At which biaxial strain in its plane does the band gap of MoSe2 (single layer) reach 1.57 eV, within 0.02 eV? Calculations with LAK in VASP answer this. We can compute results at -2, -1, 0, +1 and +2 %, and at no other setting.

We start at −2 %. The result is 1.69 eV.

The search started from an extreme setting. That run gave a value that was too high. All remaining settings therefore lie on one side. The next choice was 0 %, which gave 1.48 eV.

The last two runs define a straight line. It meets the target near −0.9 %. The nearest setting we can use is −1 %, which gives 1.58 eV.

The result lies within the tolerance. No further runs are needed.